Goal: an electron affinity of 4.27 eV, to within 0.04 eV. The candidates are 13 films that contain phosphorus. r2SCAN calculations in the unnamed code are run for one at a time. All structures come from an earlier relaxation with PBEsol. The band gap of every candidate is known from earlier calculations. Here they are.

```
candidate          crystal structure                   film  band gap (eV)
CaCdGeP2(11-20)               P6_3mc                  4.0 Å          0.668
Ga5AsP4(11-20)                   R3m                  3.9 Å          2.037
AlBP2(010)                        Cm                  6.6 Å          1.072
In5Bi2P3(100)                  I-4m2                  4.4 Å          0.911
Al2InAsP2(11-20)                P3m1                  6.0 Å          0.781
Al5As2P3(100)                   Imm2                  3.9 Å          2.478
PaSbP(100)                         –  9 Å, P at the surface          0.196
AlIn4Sb2P3(11-20)                R3m                  6.4 Å          0.625
Li3PS4(100)                    I-42m                 13.9 Å          2.469
Ga4SbAsP2(11-20)                 R3m                  4.0 Å          1.859
AlIn2SbP2(010)                  Imm2                 10.6 Å          0.619
Al3SbAsP(010)                     Cm                  4.1 Å          2.106
Ga2AsP(110)                    I-42d                  9.8 Å          1.085
```

A rule from earlier results applies to films that contain phosphorus. Those with a larger band gap mostly have a smaller electron affinity. So the band gap guides the choice.

1. Candidate one is AlIn4Sb2P3(11-20). Its calculated electron affinity is 4.59 eV.
2. The value is above the target. Next is Ga2AsP(110), with a larger band gap of 1.085 eV. It gives 4.26 eV.

The search ends with Ga2AsP(110). Its value of 4.26 eV lies within the tolerance. Total: two runs.